### Biaxial strain in the (0001) plane as a control on the density of GaInAs2 (P3m1)

Which biaxial strain in the (0001) plane gives GaInAs2 (P3m1) a density of 5.04 g/cm³, within 0.01 g/cm³? We answer this with MACE-MPA-0 calculations in MACE 0.3.16. We restrict the search to -1.6, -0.8, 0, +0.8 and +1.6 %, since these are the only settings at which a run is possible.

A first calculation at +0.8 % gives 5.11 g/cm³.

The last value is too high, and stretching a crystal usually lowers its density. So we step to +1.6 %, where the calculation returns 5.05 g/cm³. We are now within the tolerance, so no further run is needed. The search takes two runs in total.